This search goes through 11 films with (11-20) faces looking for a surface energy of 2.15 J/m² (tolerance 0.04 J/m²). Each candidate is calculated on its own, using EAM in LAMMPS.

For a start, here is the mean nearest-neighbour distance of each candidate from earlier calculations.

```
candidate         crystal structure   film  mean nearest-neighbour distance (Å)
Al3Co(11-20)                   R-3m  8.4 Å                               2.4935
Co2Ni2Pt(11-20)                 R3m  5.1 Å                               2.4692
Ni6Pt(11-20)                   R-3m  3.8 Å                               2.4725
Al(11-20)                       hcp  5.7 Å                               2.6145
Fe3CoNiPt(11-20)               P3m1  4.0 Å                               2.4525
Ag3Pd(11-20)                  P-6m2  8.4 Å                               2.7428
Al6Ni(11-20)                   R-3m  7.1 Å                               2.6838
NiAg(11-20)                 WC type  5.4 Å                               2.5245
Al4NiCu2(11-20)                 R3m  5.5 Å                               2.5665
CoAg(11-20)                 WC type  5.3 Å                               2.5238
Al7Cu(11-20)                   R-3m  7.1 Å                               2.7233
```

Among films with (11-20) faces, a larger mean nearest-neighbour distance mostly goes with a lower surface energy in earlier results. We use that to guide the choice.

We started with Al4NiCu2(11-20). Its surface energy comes out at 1.27 J/m².

Too low, so we chose Fe3CoNiPt(11-20), with a smaller mean nearest-neighbour distance of 2.4525 Å. It gives 2.17 J/m².

So this crystal is the one the search was after. Done after two runs.